Searching palladium-doped crystals for the desired substitution energy

Which of 13 palladium-doped crystals has a substitution energy of 4.3 eV, within 0.2 eV? The candidates were calculated one at a time with PBEsol in VASP 6.6.1 to answer this.

For each candidate, the distance to the site's neighbours is already known from previous calculations and is shown below.

| candidate | crystal structure | defect | mean distance to neighbours (Å) |
|---|---|---|---|
| NbCuWMo | F-43m | Pd-doped, cell of 32 atoms | 2.731 |
| BaSi2 | Pnma | Pd-doped, cell of 24 atoms | 2.529 |
| NiRuSi4 | P4/mmm | Pd-doped, cell of 24 atoms | 2.475 |
| Rb2PtCl4 | P4/mmm | Pd-doped, cell of 28 atoms | 2.295 |
| CoMo3B3 | Cmcm | Pd-doped, cell of 42 atoms | 2.145 |
| Al4NiRu | R-3m | Pd-doped, cell of 24 atoms | 2.557 |
| ZnO | zinc blende | Pd-doped, cell of 32 atoms | 2.137 |
| LaAlO3 | R-3c | Pd-doped, cell of 40 atoms | 2.043 |
| Ti2Al2RhRu3 | P4/mmm | Pd-doped, cell of 32 atoms | 2.841 |
| InP | zinc blende | Pd-doped, cell of 32 atoms | 2.337 |
| AlCu | R-3m | Pd-doped, cell of 32 atoms | 2.693 |
| TiCo2Sn | Heusler | Pd-doped, cell of 32 atoms | 2.666 |
| Ba6Ni5O15 | R32 | Pd-doped, cell of 26 atoms | 2.000 |

For palladium-doped crystals, previous results indicate that the substitution energy is mostly lower when the distance to the site's neighbours is larger, and the search made use of this. The first calculation, for Pd-doped InP, gives a substitution energy of 1.5 eV. As the result falls short of the target, Pd-doped LaAlO3, with a smaller distance to the site's neighbours of 2.043 Å, is calculated next and gives 8.4 eV. Drawing a straight line through the last two points gives a distance to the site's neighbours of roughly 2.218 Å for the target, and the nearest remaining candidate, Pd-doped CoMo3B3 (2.145 Å), yields 1.3 eV. A linear estimate based on the last two results suggests a distance to the site's neighbours of about 2.102 Å. The nearest remaining candidate is Pd-doped ZnO, at 2.137 Å, with a result of 4.4 eV. This crystal meets the target within the tolerance and ends the search.